The question here is at which pressure the volume per atom of NiPd4Pt3Si8 (Pm) reaches 14.127 Å³, within 0.040 Å³. We answer it with PET-OMAD-S calculations in UPET 0.3.1. The available settings are limited to 0, 3, 6, 9 and 12 GPa.

The first run, at 0 GPa, gives 14.346 Å³. Our current value is too high, and pressure lowers the volume per atom. The search therefore moves to 3 GPa, which gives 14.105 Å³. This lies within the tolerance around the target of 14.127 Å³, and the search stops after two runs. To hit 14.127 Å³ exactly, interpolation between the runs suggests a setting of about 2.73 GPa.